Target: a band gap of 2.150 eV, tolerance 0.050 eV, among 12 crystals that contain gallium. The calculations use PBEsol in Quantum ESPRESSO and treat one candidate at a time. The table lists the formation energy of every candidate, taken from earlier calculations.

```
candidate	formation energy (eV/atom)
AlGaInP3 (Pc)	-0.381
Li3GaO3 (R32)	-1.676
Ga2InAs2P (I-4m2)	-0.268
AlGa3AsP3 (P3m1)	-0.411
GaSb (rock salt)	0.024
Al3Ga2InAs5P (Cm)	-0.357
GaIn5As2N4 (P31m)	0.065
GaIn6BN8 (P-42m)	-0.111
GaInCdSe4 (I-4)	-0.563
Ga4AsP3 (R3m)	-0.375
TaGaRu2 (Heusler)	-0.565
Ga2CdO4 (Cc)	-1.588
```

Earlier results on crystals that contain gallium guide the selection. Where the formation energy is higher, the band gap is mostly smaller.

The search begins with GaIn5As2N4, whose band gap is 0.000 eV.

The result falls short of the target. We move to a lower formation energy and pick Li3GaO3 (-1.676 eV/atom), which gives 2.118 eV.

That is within the tolerance, so this crystal is the one sought. The search stops here.